Here is the search for an ionisation energy of 9.042 eV, within 0.100 eV, among 9 films that contain oxygen. The ionisation energy was calculated for one candidate at a time, with HSE06@PBE in GPAW. I should mention that the crystal structures were relaxed beforehand with PBEsol, not with the method used here.

Earlier calculations already give us the band gap for every candidate, listed here:

```
candidate       crystal structure    film  band gap (eV)
SnO2(001)                  rutile   4.8 Å            2.0
NaYSO(11-20)                 P3m1   8.5 Å            3.9
SnSiO4(100)                Pmn2_1   8.9 Å            2.2
Bi2Se2O(100)               P4/nmm   4.0 Å            1.9
Y2O3(11-20)                 P-3m1   3.6 Å            4.2
Nb2O5(100)                   C2/m  12.9 Å            3.4
Ga2O3(0001)                  R-3c  13.5 Å            4.5
Sr4Sb2O(100)               I4/mmm   9.9 Å            0.9
Ga2SiGeO7(010)                 Cm   8.2 Å            4.6
```

Past results for films that contain oxygen show the band gap and ionisation energy rising together for the most part, with a larger band gap generally meaning a higher ionisation energy. That shaped the order of the search.

SnSiO4(100) was calculated first and gave an ionisation energy of 7.774 eV. Too low, so I moved to a crystal with a larger band gap, namely Nb2O5(100) (3.4 eV), which gave 7.005 eV. The result for Nb2O5(100) moved away from the target, against the rule of thumb, so the band gap is clearly not all that counts. Since the result is below the target, I picked Ga2SiGeO7(010), whose band gap is larger, at 4.6 eV. It came out at 9.072 eV. So this is the crystal in question, and the search ended after three runs.